The following question is considered: at which pressure is a mean nearest-neighbour distance of 2.297 Å obtained for Si (P6_3/mmc), within 0.003 Å? It is answered by calculations with PET-MAD-S 1.6 in UPET. The settings open to calculation are restricted to 0, 2, 4 and 8 GPa.

The search is begun at 0 GPa, where 2.355 Å is obtained. Because the current result is too high and pressure usually brings the atoms closer together, the search proceeds to 2 GPa. The value found there is 2.338 Å. A straight line through the last two runs reaches the target at about 6.8 GPa. The nearest available setting is 8 GPa, which gives 2.297 Å. This value lies within the tolerance of the target, so the search is concluded after three runs.